For SrTiO3 (cubic perovskite), which biaxial strain in the (110) plane gives a mean nearest-neighbour distance of 2.1355 Å, within 0.0006 Å? We answer this with calculations in VASP 6.6.1, using PBE. Runs are possible at -1, 0, +1 and +2 % and at no other settings.

The search starts at 0 %. The result there is 2.1339 Å. The current value is too low. It is known that stretching a crystal usually moves its atoms apart, so the appropriate next step is +1 %, for which the value is 2.1368 Å. The search ends without a setting that fits. Between 0 % and +1 %, which sit next to each other among the available settings, the results bracket 2.1355 Å but both miss the tolerance. The nearer one is +1 %, giving 2.1368 Å, and a straight-line estimate places the target at about +0.6 %.